The pressure required for a given mean nearest-neighbour distance of Sr3SbN (Pm-3m)

This entry determines the pressure at which Sr3SbN (Pm-3m) attains a mean nearest-neighbour distance of 2.7664 Å, within a tolerance of 0.0020 Å. The calculations use PBEsol and were run in VASP 6.6.1. Calculations can be performed only at the following settings: 0, 1, 2 and 3 GPa.

Starting at 0 GPa, one obtains 2.7842 Å. At this stage the result is too high. It is known that pressure usually brings the atoms closer together, and the search therefore moves to 2 GPa, where the value is 2.7503 Å. On a linear estimate from the preceding two runs, the target should be met near 1.1 GPa. The next run is at 1 GPa, the nearest setting available, and gives 2.7666 Å. The result is thus close enough to the target, and the search is complete after three runs.